The task is to find the biaxial strain in the (001) plane that puts the volume per atom of NiSe (rock salt) at 14.96 Å³, with a tolerance of 0.02 Å³. We calculate with PBEsol, using GPAW. The available settings are 0, +0.5, +1 and +1.5 %. There are no runs at any other setting.

The first run is at 0 % and gives 14.72 Å³.

Current value: too low. The physics says that stretching a crystal usually gives it more volume, so the next setting is +1 %, and it yields 14.95 Å³.

That meets the target of 14.96 Å³ within the tolerance, which ends the search.